Screening crystals of space group R-3m for a target maximum zone-centre phonon frequency without LO shift

Which of 12 crystals of space group R-3m reaches a maximum zone-centre phonon frequency without LO shift of 141.0 cm⁻¹ within 10.0 cm⁻¹? We answer this by calculating each candidate in turn with rev-vdW-DF2 in VASP. The following table collects the volume per atom of the candidates, taken from earlier calculations.

| candidate | volume per atom (Å³) |
|---|---|
| CdCl2 | 25.037 |
| HgCl2 | 25.871 |
| CuO2 | 9.951 |
| ZnTe | 28.079 |
| InS | 26.749 |
| NiBr2 | 23.265 |
| SrMgI4 | 38.205 |
| MgGa2Se4 | 24.476 |
| AuO2 | 12.661 |
| Sb4Se3 | 28.234 |
| CoCl2 | 19.937 |
| SnPbI4 | 41.650 |

Earlier work on crystals of space group R-3m shows the maximum zone-centre phonon frequency without LO shift mostly falling as the volume per atom rises, so candidates with a larger volume per atom are expected to have a lower maximum zone-centre phonon frequency without LO shift.

1. For AuO2, the first candidate, we obtain a maximum zone-centre phonon frequency without LO shift of 454.6 cm⁻¹.
2. Too high. The next candidate, SrMgI4, has a larger volume per atom (38.205 Å³) and yields 282.0 cm⁻¹.
3. Since the value lies above the target, we choose a larger volume per atom and calculate SnPbI4 (41.650 Å³), which gives 140.7 cm⁻¹.

The search ends with SnPbI4, at 140.7 cm⁻¹, after three runs.